# Finding a crystal with a wanted longitudinal speed of sound among crystals of space group Amm2

Using PET-OMat-S in UPET, we will calculate the longitudinal speed of sound of 10 crystals of space group Amm2 one by one until we find one at 4.28 km/s, allowing a deviation of 0.10 km/s.

The following table shows the mean atomic mass of each candidate, known in advance.

| candidate | mean atomic mass (u) |
|---|---|
| In12FeOs3 | 125.27 |
| HfTi3N2 | 58.35 |
| TiWSi2Ge2 | 72.19 |
| Cd3CoSeS3 | 71.41 |
| Nb2VCN2 | 46.13 |
| Al3GaSbAs3 | 62.15 |
| Ni3PdIr2Si3 | 83.47 |
| YIrC2 | 76.29 |
| Ti2Al5Ag | 42.31 |
| TaWSi2Ge2 | 94.37 |

Earlier results for crystals of space group Amm2 show that those with a higher mean atomic mass mostly have a lower longitudinal speed of sound. We can use this to guide the choice.

1. To start, we calculate Nb2VCN2 and obtain 8.87 km/s.
2. The value lies above the target. A crystal with a higher mean atomic mass is therefore next: In12FeOs3, whose mean atomic mass is 125.27 u. It gives 4.09 km/s.
3. This is too low, so a crystal with a lower mean atomic mass is taken next: TaWSi2Ge2, with 94.37 u. It gives 5.75 km/s.

So far the search has not found a match. From the results and the rule that guided the search, the crystal we want should have a mean atomic mass between 94.37 u and 125.27 u, yet none of the remaining candidates falls in that range. The closest result came from In12FeOs3, with 4.09 km/s.